At what biaxial strain in the (001) plane does the volume per atom of W2MoSi5Ge (Fmm2) come to 13.942 Å³, within 0.030 Å³? I answered this with PET-OMAD-S calculations in UPET. In practice, runs were possible at the following settings and no others: 0, +0.8, +1.6 and +2.4 %.

Starting at 0 % gives a value of 13.589 Å³. It is known that stretching a crystal usually gives it more volume. As the result up to this point was too low, this pointed towards +1.6 %, which gave 13.938 Å³. This is close enough to 13.942 Å³ to meet the tolerance, and so the search ended.